Goal: a volume per atom of 20.30 Å³ for SrGa3Pd (Cmcm), within 0.01 Å³, by varying the strain along [100] under uniaxial stress. All runs use r2SCAN in VASP 6.6.1. Calculations can be run at 0, +1, +2 and +3 % and at no other settings.

Starting at 0 %, the result is 20.14 Å³. The current value is too low. Since stretching a crystal usually gives it more volume, the next run uses +1 %, which gives 20.22 Å³. The last two runs give a linear estimate of about +2.0 %, so the next run is at +2 %, the nearest available setting. It gives 20.30 Å³. That is close enough to 20.30 Å³, and no further runs are made.